Search for the biaxial strain in the (001) plane that gives MnCuSb (I-4m2) a target in-plane stress

The biaxial strain in the (001) plane is to be found at which MnCuSb (I-4m2) has an in-plane stress of 0.921 GPa, within 0.200 GPa. Calculations are done with PBE in VASP. Runs can be performed at the following settings only: -2, -1, +1 and +2 %.

At −1 %, the first result is −0.914 GPa.

So far the result is too low. It is known that more stretching needs more tensile stress. The next setting was therefore +1 %, which gave 0.952 GPa.

This result lies within the tolerance, so no further runs are needed. Total: two runs.